For CsGaSeO (Pmm2), the question was at which pressure its volume per atom would equal 25.869 Å³, to within 0.050 Å³. Runs with MACE-MPA-0 in MACE 0.3.16 were made to answer it. The calculations were restricted to the settings 0, 0.5, 1 and 1.5 GPa, and no other values were accessible.

Starting at 0 GPa, the first result was 26.182 Å³. The result up to this point had been too high. As pressure lowers the volume per atom, 0.5 GPa lay on the side that should correct this, and it gave 25.855 Å³.

This met the target within the tolerance, which concluded the search. Between the runs, an interpolation gave about 0.479 GPa as the setting for exactly 25.869 Å³.